Here's the question. At what biaxial strain in the (001) plane does the volume per atom of Mg2GeSnN4 (Pc) reach 13.46 Å³, within 0.02 Å³? We answer it with MACE-MPA-0 calculations in MACE 0.3.16. Runs are possible at -1, 0, +1 and +2 %. That's the full list.

The first run is at 0 %, and it gives 13.30 Å³.

The last value was too low. We know stretching a crystal usually gives it more volume. That tells us the side to search. +1 % is next, and it gives 13.46 Å³. That is within the tolerance. We stop here.